We seek the biaxial strain in the (100) plane at which In8AsN7 (Cm) has a volume per atom of 16.802 Å³, to within 0.030 Å³. The answer comes from PET-MAD-S 1.6 calculations run in UPET 0.3.1. No settings other than -1, 0, +1 and +2 % can be run.

At +2 %, the first calculation gives 17.211 Å³.
The value so far is too high. It is known that stretching a crystal usually gives it more volume. The next run therefore uses +1 %, which gives 17.021 Å³.
The last two runs define a straight line that meets the target at roughly −0.2 %. The setting 0 % lies closest to this. It gives 16.820 Å³.
With this value the target is reached within the tolerance. The search is complete.